# Locating the biaxial strain in the (010) plane at which La2AlGa3Ni2 (Amm2) attains a given volume per atom

Using VASP with r2SCAN+rVV10, we determine the biaxial strain in the (010) plane at which the volume per atom of La2AlGa3Ni2 (Amm2) comes to 19.50 Å³, allowing a tolerance of 0.09 Å³. Runs are limited to -3, -1.5, 0, +1.5 and +3 %, and no intermediate settings are available.

Starting at +1.5 %, we obtain 20.16 Å³. Physically, stretching a crystal usually gives it more volume. As the value so far is too high, the next run was made with -1.5 %, which yields 19.31 Å³. The runs at -1.5 % and +1.5 % fall on either side of the target, so we continue at 0 %, between them, and find 19.74 Å³. None of the available settings gives a result within the tolerance of the target value. The target, 19.50 Å³, lies between the results for -1.5 % and 0 %, which are adjacent settings. The closest result is 19.31 Å³, for -1.5 %, and a straight line between the two results meets the target at about -0.8 %.